### Tuning the c-axis phonon-limited resistivity at 300 K of ZrMo2 (cubic Laves) through the biaxial strain in the (001) plane

Our question concerns ZrMo2 (cubic Laves): what biaxial strain in the (001) plane brings its c-axis phonon-limited resistivity at 300 K to 13.52 μΩ cm, give or take 0.10 μΩ cm? To find out, we run PBEsol calculations in the unnamed code. Keep in mind that runs are available only at -2.4, -1.2, +1.2 and +2.4 %, so the answer has to be one of these values.

As a starting point we take +2.4 %, and the result is 14.07 μΩ cm.

Since the first run already sat at an end of the range and came out too high, the search can only move the other way. +1.2 % gives 13.53 μΩ cm. That is close enough to the target of 13.52 μΩ cm, and the search stops after two runs.